Search over strain along [010] under uniaxial stress for a target volume per atom in Zr7P4O8 (P-1)

The aim here is to find the strain along [010] under uniaxial stress at which Zr7P4O8 (P-1) has a volume per atom of 16.57 Å³, within 0.01 Å³. The volume per atom was calculated with SevenNet-0 in SevenNet. The setting can take only the values 0, +0.5, +1 and +1.5 %, and no other values were available for the calculations.

A first run at 0 % gives 16.46 Å³. At this point the value is too low. It is known that stretching a crystal usually gives it more volume. Following this, we chose +0.5 %, which gives 16.50 Å³. The linear estimate based on the last two runs is about +1.38 %. At +1.5 %, the nearest setting available, the result is 16.57 Å³. This value is close enough to the target of 16.57 Å³, and no further runs are needed.

Each run mentioned in the text appears in the table below, arranged in the order of calculation.

| strain (%) | volume per atom (Å³) |
|---|---|
| 0 | 16.46 |
| 0.5 | 16.50 |
| 1.5 | 16.57 |